Searching crystals of four elements for a chosen minimum direct gap

This example searches 13 crystals of four elements for a minimum direct gap of 1.7 eV, within 0.2 eV. Using VASP with G0W0@PBE, we calculate the candidates one by one. Before these calculations, the structures had been relaxed with another method, PBE+D3(BJ). The table below gives the known mean atomic mass of each candidate.

```
candidate    structure  mean atomic mass (u)
ZrHf2Se5S         P3m1                    97
ScVAs2Br2           Pm                    68
BiSb3Te3Se3        R3m                   119
ScBiTeSe2          R3m                   108
In2BrClO2         Pmm2                    63
ScAsTe2Se          R3m                    91
Mo4TeSeS6           Pm                    65
SbAsTe2S           R3m                    97
PtSnSe2S2         P2/m                    89
MgZnH4O4          P2/m                    16
LiLaH2F2           R3m                    31
AlGaSeS           P3m1                    52
HfSb2H2O6        P-3m1                    47
```

Since earlier results for crystals of four elements show that a higher mean atomic mass mostly goes with a smaller minimum direct gap, we can use the mean atomic mass to guide the choice.

Our first choice is ScAsTe2Se, and its minimum direct gap turns out to be 0.5 eV. As the value falls short of the target, a crystal with a lower mean atomic mass is chosen next. This is ScVAs2Br2, at 68 u, and the result is 1.0 eV. A straight line through the last two results puts the target at a mean atomic mass of about 36 u. Of the remaining candidates, LiLaH2F2 comes nearest, with 31 u, and gives 4.6 eV. A linear estimate from the two most recent results suggests a mean atomic mass of roughly 61 u. The closest candidate left is In2BrClO2, at 63 u, which yields 3.9 eV. This is too high, so a crystal with a higher mean atomic mass comes next: Mo4TeSeS6, with 65 u. It gives 1.6 eV. That is close enough to 1.7 eV, and the search ends with this crystal.